The target was a density of 7.1 g/cm³, with a tolerance of 0.1 g/cm³, and the candidates were 9 crystals that contain germanium. Each run used PBE in SIESTA and covered a single candidate.

Before any runs were made, the mean atomic mass of every candidate was available, and the table listed it.

\begin{tabular}{lrr}
\hline
candidate & structure & mean atomic mass (u) \\
\hline
Nb2Si2Ge3C & Amm2 & 59 \\
Si5GeP8 & Pm & 33 \\
TiNbGe2 & Cmmm & 72 \\
SiGeSnPbO8 & P2 & 46 \\
ZnAg2GeS4 & I-42m & 60 \\
SrZrSi2Ge2 & Imm2 & 63 \\
LaIr3SiGe & P6\_3/mmc & 136 \\
GeSnO3 & Cm & 48 \\
Ti3TaSi3Ge & Pm & 60 \\
\hline
\end{tabular}

Earlier data on crystals that contain germanium showed a higher mean atomic mass mostly paired with a higher density. The next candidate was chosen with this in mind.

Starting with GeSnO3, we found a density of 5.4 g/cm³.

The value lay below the target, so the search moved to a higher mean atomic mass. For ZnAg2GeS4, with 60 u, the calculation gave 4.4 g/cm³.

The rule of thumb failed for ZnAg2GeS4, whose result moved away from the target. Since mean atomic mass evidently did not settle the matter alone, we carried on. Since the value was below the target, the search moved to a higher mean atomic mass with TiNbGe2, at 72 u, which gave 7.1 g/cm³.

The value was close enough to 7.1 g/cm³, and the search stopped with this crystal.